To find the pressure at which MgZr2Hf (Pmm2) has a lattice parameter c of 5.3614 Å (within 0.0080 Å), I did a series of PBEsol runs with VASP. I should mention that I'm limited to 0, 2, 4, 6 and 8 GPa, and runs at any other setting aren't possible.

Starting at 4 GPa, I obtained 5.4275 Å. Because pressure usually shortens the lattice parameters, a value that is too high tells you which side of the range to search. I therefore went to 8 GPa and got 5.3563 Å. That falls within the tolerance, so no further runs were needed. Interpolating between the runs, exactly 5.3614 Å would be reached at about 7.71 GPa.